Search over the pressure for Cu2O (Pn-3m), target volume per atom 11.87 Å³, tolerance 0.03 Å³. Method PBEsol, program Quantum ESPRESSO. Available settings for the runs: 0, 3, 6 and 9 GPa. No other values can be run.

Initial setting 0 GPa. Result: 12.53 Å³. The value is too high. Pressure lowers the volume per atom, so the search moves to 3 GPa, which gives 12.30 Å³.

A straight line through the last two runs reaches the target at about 8.6 GPa. Nearest available setting 9 GPa: 11.85 Å³. That meets the target 11.87 Å³ within tolerance. Search stopped after three runs.